Finding the biaxial strain in the (001) plane that gives Sc2AsPO8 (I-4m2) a chosen in-plane stress

Our goal: tune the biaxial strain in the (001) plane until the in-plane stress of Sc2AsPO8 (I-4m2) comes to 1.641 GPa, to within 0.400 GPa. Each run is a PBEsol calculation done in Quantum ESPRESSO. The settings we can run are -1.5, -0.75, +0.75 and +1.5 %, and those are the only ones available to us.

First we try −1.5 %. The result is −4.089 GPa.

The result is too low. It helps to recall that more stretching needs more tensile stress. Following that, we try −0.75 %, which gives −1.948 GPa.

The linear estimate from the last two runs is about +0.51 %. We take +0.75 %, the nearest setting we have, which gives 1.762 GPa.

This one is on target: +0.75 % gives 1.762 GPa. In all, we needed three runs.